The question here is which biaxial strain in the (010) plane brings the maximum zone-centre phonon frequency without LO shift of TiSiO4 (Cmmm) to 968 cm⁻¹ within 3 cm⁻¹, and we address it with rigid-ion Morse in LAMMPS. Runs were possible at -1.6, -0.8, 0, +0.8 and +1.6 % and at no other settings, which limits the question to these points.

A first calculation at 0 % gives 953 cm⁻¹. The result lies below the target, and with only one run the direction is unknown, so a second run follows at -1.6 %, giving 983 cm⁻¹. A linear estimate from the last two runs points to about -0.80 %, so we run at -0.8 %, the closest available setting, and obtain 967 cm⁻¹. That is close enough to the target of 968 cm⁻¹, and the search is complete after three runs.